At which shear strain between [1-100] and [11-20] does the mean nearest-neighbour distance of LuAgSi (P-62m) reach 2.7008 Å, within 0.0010 Å? We answer this with PBEsol calculations in CP2K. We can only run the calculations at 0, +1.12, +2.25 and +3.38 %.

The first run, at +1.12 %, gives 2.7048 Å.

Above target. With only one run the direction is unclear, so we test +2.25 %, which gives 2.6983 Å. Neighbouring settings +1.12 % and +2.25 % bracket the target of 2.7008 Å. Neither result is close enough. The nearer one is +2.25 %, with 2.6983 Å. A straight line between them meets the target at about +1.8 %.